The question here is which biaxial strain in the (001) plane gives BeCl2 (Ibam) a density of 1.994 g/cm³, within 0.009 g/cm³. I calculated it with r2SCAN+D3(BJ) in the unnamed plane-wave code. Runs are possible at 0, +1.2, +2.4 and +3.6 % and at no other settings.

At +1.2 % the result is 1.978 g/cm³.

The result so far is too low. Since stretching a crystal usually lowers its density, I moved to 0 %, which gives 2.023 g/cm³. The two neighbouring settings 0 % and +1.2 % enclose the target of 1.994 g/cm³, but both results miss it by more than the tolerance. The best I have is +1.2 %, which gives 1.978 g/cm³. By linear interpolation, the target would sit at about +0.8 %.